### A crystal with the wanted net spin moment per atom, picked from crystals that contain lanthanum

Looking for a net spin moment per atom of 0.08 μB within 0.02 μB among 10 crystals that contain lanthanum, calculating one candidate at a time with WC in SIESTA. Structures come from an earlier relaxation with PBE. From earlier calculations we already know the density of states near the Fermi level for every candidate. Here they are:

```
candidate  structure  DOS within 0.2 eV of the Fermi level (states/eV per atom)
LaFeSO2       P4/mmm                                                       0.53
LaNiO3          R-3c                                                       0.38
KLaV2O6       P4/mmm                                                       0.31
LaCo5         P6/mmm                                                       1.66
LaVSO2        P4/mmm                                                       0.54
LaMn2Si2      I4/mmm                                                       0.62
LaFeO3          R-3c                                                       0.52
LaCoPO        P4/nmm                                                       0.33
LaCoO3          R-3c                                                       0.81
KLaCr2O6      P4/mmm                                                       0.48
```

Earlier results for crystals that contain lanthanum show that those with a higher density of states near the Fermi level mostly have a larger net spin moment per atom, which helps pick the next candidate. First candidate: LaCo5, with a net spin moment per atom of 1.17 μB. The last result is above the target, so the search moves to a lower density of states near the Fermi level. LaNiO3, with 0.38 states/eV per atom, gives 0.09 μB. This is the crystal we were looking for, found after two runs.